**Pressure and the lattice parameter a of Al3AsP2 (P3m1)**

This section records a search for the pressure at which the lattice parameter a of Al3AsP2 (P3m1) equals 3.84 Å to within 0.01 Å. All runs used LDA in GPAW. I can only run the calculation at the following settings: 0, 1, 2 and 4 GPa.

The first run, at 0 GPa, gives 3.89 Å. The current value is too high. From physics, pressure usually shortens the lattice parameters. The next setting is therefore 1 GPa, and there the value is 3.88 Å. Drawing a straight line through the last two points puts the target at about 5.0 GPa. At 4 GPa, the closest available setting, the result is 3.84 Å. I accepted this value, since it lies within the tolerance, and made no further runs.